Search among crystals that contain molybdenum for a given formation energy

Which of 13 crystals that contain molybdenum had a formation energy of -0.3912 eV/atom, to within 0.0400 eV/atom, was determined by calculating one candidate at a time with PET-OMat-S in UPET.

Before the search, the mean nearest-neighbour distance of each candidate was known from earlier calculations. The values were these.

```
candidate           mean nearest-neighbour distance (Å)
Co3IrMo4 (Pmm2)                                   2.622
TaMo3 (P4/mmm)                                    2.756
NiMo3 (Fm-3m)                                     2.671
Hf3MoN2 (Cc)                                      2.189
RuMo3Si4 (P-6m2)                                  2.491
Ta3Mo3Si2C4 (P3m1)                                2.247
Zr2Ru3MoSi3 (Amm2)                                2.536
NbMo2 (P4/mmm)                                    2.768
Co2ReMoP2 (Pmn2_1)                                2.239
CoPt2Mo3Si3 (P3m1)                                2.464
Al9CdFeMo (P-6m2)                                 2.609
Cr3Mo3Sn2 (R32)                                   2.546
Fe2Mo (P6_3/mmc)                                  2.446
```

Among crystals that contain molybdenum, a larger mean nearest-neighbour distance had mostly gone with a higher formation energy in earlier results, and the candidates were chosen accordingly.

The first candidate, Co2ReMoP2, gave a formation energy of -0.4978 eV/atom. A result that low called for a larger mean nearest-neighbour distance. The next candidate, Fe2Mo, with a mean nearest-neighbour distance of 2.446 Å, gave -0.0076 eV/atom. From the last two results, a straight line gave a mean nearest-neighbour distance of roughly 2.284 Å for the target. Ta3Mo3Si2C4, with 2.247 Å, was nearest among those left and gave -0.3878 eV/atom. This crystal was the one sought, and no further candidates were examined.